Which strain along [1-100] under uniaxial stress gives AlN (wurtzite) a band gap of 4.079 eV, within 0.010 eV? Calculations with PBE in FLEUR settle this. The crystal structures used here are relaxed beforehand with PBEsol. The workflow accepts only -1.2, 0, +1.2 and +2.4 % as settings, so the answer has to come from this list.

The first run, at 0 %, gives 4.172 eV.

The value is too high. With only one run we cannot tell the direction, so a second run at +1.2 % follows and gives 4.083 eV.

That is close enough to the target of 4.079 eV, and the search ends.